Finding the biaxial strain in the (0001) plane that gives NaBiS2 (R-3m) a chosen mean nearest-neighbour distance

At which biaxial strain in the (0001) plane does the mean nearest-neighbour distance of NaBiS2 (R-3m) come to 2.8350 Å, within 0.0007 Å? I answered this with calculations using PBE+D3(BJ) in GPAW 26.7.0. Only -1.5, -1, -0.5 and 0 % can be used as settings.

Starting at −1.5 %, I obtain 2.8256 Å. The value so far is too low. Since stretching a crystal usually moves its atoms apart, I moved to −1 %, which gave 2.8302 Å.

Drawing a straight line through the two most recent results puts the target at roughly −0.48 %. The nearest setting I can use is −0.5 %. It gives 2.8348 Å. This is within the tolerance of the target, so I stopped the search here.